This search looks for the pressure that brings the density of K3NaCr2O8 (P-3m1) to 3.01 g/cm³. A deviation of up to 0.02 g/cm³ is accepted. All runs use r2SCAN in VASP 6.6.1. Runs were possible only at the settings 0, 1.5, 3, 4.5 and 6 GPa.

Run one is at 0 GPa, with a result of 2.81 g/cm³.
The result so far is too low. It is known that pressure raises the density. The next run therefore uses 3 GPa. It gives 3.02 g/cm³.
The result falls within the tolerance. In total, the search took two runs.